### The bulk modulus of crystals that contain lanthanum: locating a chosen value

One at a time, 16 crystals that contain lanthanum are calculated with PBEsol in VASP until one shows a bulk modulus of 109.5 GPa, within 5.0 GPa.

Earlier calculations provide the mean nearest-neighbour distance for every candidate, as collected in the following table.

```
candidate,structure,mean nearest-neighbour distance (Å)
LaYTe3,P3m1,3.117
LaIn,CsCl type,3.373
La3InO,Pm-3m,2.712
La3Pb,Cu3Au type,3.526
La2SbAs,P4/mmm,3.144
La2PTe,P4/mmm,3.094
LaLuO3,P-6m2,2.289
LaTiAlPbO6,F-43m,2.068
LaAl2,cubic Laves,3.014
La4As3P,Pm-3m,3.039
La3YAs4,Pm-3m,3.014
LaPtSb,half-Heusler,2.928
LaScO3,P2/m,2.180
LaVO4,I4_1/amd,1.837
La4As3N,Pm-3m,2.973
La2MgSiO6,R-3,1.954
```

Since earlier results for crystals that contain lanthanum show a larger mean nearest-neighbour distance mostly going with a lower bulk modulus, the candidates are chosen accordingly.

1. To begin with, La2PTe is calculated and yields 71.2 GPa.
2. Since the result is too low, the next candidate has a smaller mean nearest-neighbour distance. This is La3InO, at 2.712 Å, and it gives 73.3 GPa.
3. Next, because the value is too low, comes LaLuO3, whose mean nearest-neighbour distance of 2.289 Å is smaller. Its result is 110.0 GPa.

Since this is within the tolerance of the target value, this crystal is the one that was looked for, found after three runs.